Aim: find the pressure at which Si7Ge3 (R3m) has a lattice parameter a of 3.82 Å, within 0.01 Å. The runs use Tersoff in LAMMPS. Runs can only be done at 0, 1.5, 3 and 6 GPa. Nothing in between is available.

First run at 3 GPa: 3.85 Å. 6 GPa was chosen next because pressure usually shortens the lattice parameters and the last value was too high. It comes out at 3.81 Å. Inside the tolerance, so no further runs are needed. Two runs in all. For the record, interpolation gives about 5.25 GPa as the setting for exactly 3.82 Å.